The task is to find the biaxial strain in the (0001) plane at which Sc3Zn2AlO8 (R-3m) has a minimum direct gap of 3.25 eV. A deviation of 0.02 eV is allowed. Each run uses PBEsol in Quantum ESPRESSO. Settings in between cannot be run. The allowed settings are -1, 0, +1 and +2 %.

The first setting tried is +1 %. It yields 3.10 eV. The value falls short of the target. A second run is needed to see the trend. At +2 % we get 2.93 eV. The last two runs give a linear estimate of about +0.1 %. The nearest available setting is 0 %. There we get 3.24 eV. The tolerance is met. The search took three runs in total.